# Screening crystals of three elements by band gap

Goal: a band gap of 4.08 eV, to within 0.20 eV. The candidates are 13 crystals of three elements. sX-LDA calculations in VASP 6.6.1 are run for one at a time. All structures come from an earlier relaxation with HSE06. Each candidate comes with a known mean atomic mass:

```
candidate           mean atomic mass (u)
MgHgS2 (Cm)                           72
BaCu2O2 (I4_1/amd)                    59
HfTi3Se8 (P1)                         79
RhSbS (P2_13)                         86
LaLuS3 (Pnma)                         82
Ba5TeSe4 (I4/m)                      113
YVO4 (I4_1/a)                         34
YTaO4 (P2/c)                          56
Hf3TiSe8 (P1)                        101
LaLuO3 (Pnma)                         72
AlBN2 (R3m)                           16
ScGaN2 (R-3m)                         36
HfTiSe4 (Pc)                          90
```

Earlier results for crystals of three elements show a trend. Those with a higher mean atomic mass mostly have a smaller band gap. This guides the choice.

First up: Ba5TeSe4, with a band gap of 2.26 eV. That is too low. So a crystal with a lower mean atomic mass comes next: RhSbS, whose mean atomic mass is 86 u. It gives 1.24 eV. For RhSbS, the value went the wrong way. So mean atomic mass alone does not decide the result. We continue. Since the target is undershot, the next candidate is ScGaN2, whose mean atomic mass is lower at 36 u, and it returns 2.38 eV. This falls short. A lower mean atomic mass should help, so AlBN2 is tried. Its mean atomic mass is 16 u, its result 4.16 eV. Close enough. This is the crystal with a result near 4.08 eV, and no more candidates are needed.